Matching a desired net spin moment per atom across sheets that contain hafnium

The aim was to identify, among 8 sheets that contain hafnium, a crystal whose net spin moment per atom is 0.233 μB to within 0.005 μB, with each candidate calculated in turn by PBEsol in VASP.

The mean nearest-neighbour distance of each candidate is known from earlier calculations and is listed in the following table.

| candidate | mean nearest-neighbour distance (Å) |
|---|---|
| Hf2V2Se5S3 | 2.4699 |
| HfVTe2Se2 | 2.6014 |
| Hf3VS8 | 2.4441 |
| ZrHfVSe6 | 2.6703 |
| HfVS4 | 2.4006 |
| ZrHfV2Se5S3 | 2.4717 |
| HfVSe2S2 | 2.4459 |
| HfTiMoS6 | 2.4272 |

In earlier results for sheets that contain hafnium, crystals with a larger mean nearest-neighbour distance mostly had a larger net spin moment per atom as well, which guides the selection here.

Calculated first, ZrHfV2Se5S3 has a net spin moment per atom of 0.157 μB. The value lies below the target, and the next candidate, HfVTe2Se2, has a larger mean nearest-neighbour distance of 2.6014 Å. It yields 0.234 μB. This matches the target of 0.233 μB within the tolerance, so this crystal is the one in question.